### Matching a required Young's modulus within crystals of space group R3m that contain bromine

I am looking for a crystal among 12 crystals of space group R3m that contain bromine whose Young's modulus is 20.9 GPa, give or take 3.0 GPa. Each candidate is calculated separately with PET-OMat-S in UPET. The table below lists the formation energy of each candidate from earlier calculations.

| candidate | formation energy (eV/atom) |
|---|---|
| CuAgBr2 | -0.3916 |
| Na3LiBrCl3 | -1.8339 |
| NaTiBrN | -1.0317 |
| Cu3Ag2BrCl4 | -0.5010 |
| Na3LiBr3Cl | -1.7014 |
| Li2IBr | -1.4987 |
| NiAgAsBr | -0.0935 |
| Mg2AsBr | -0.7719 |
| Y2ZnP2Br2 | -1.1851 |
| In2Ni3PBr | -0.2366 |
| CrCuAsBr | -0.0242 |
| Cs2MoBr3Cl3 | -1.4845 |

My choice follows a trend from earlier results for crystals of space group R3m that contain bromine: a higher formation energy mostly means a higher Young's modulus.

I began with CrCuAsBr. Its Young's modulus comes out as 46.9 GPa. Above the target, so next comes Cu3Ag2BrCl4, whose formation energy is lower at -0.5010 eV/atom. It gives 24.1 GPa. That is too high, so the next candidate should have a lower formation energy. I chose Mg2AsBr, whose formation energy is -0.7719 eV/atom. It gives 23.6 GPa. That is within tolerance of the target, so this is the crystal the search was for.